### Search over pressure for a target density of Tl2Ge2Br3Cl3 (P-4m2)

I wanted to find the pressure at which the density of Tl2Ge2Br3Cl3 (P-4m2) reaches 5.30 g/cm³, within 0.01 g/cm³, using PBEsol calculations in VASP. I can only run calculations at the following settings: 0, 0.5, 1 and 1.5 GPa.

The first run, at 0 GPa, gave 5.14 g/cm³.

The value so far is too low. Since pressure raises the density, I moved to 1 GPa, which gave 5.30 g/cm³. At 1 GPa I obtained 5.30 g/cm³, which meets the target. In total I needed two runs.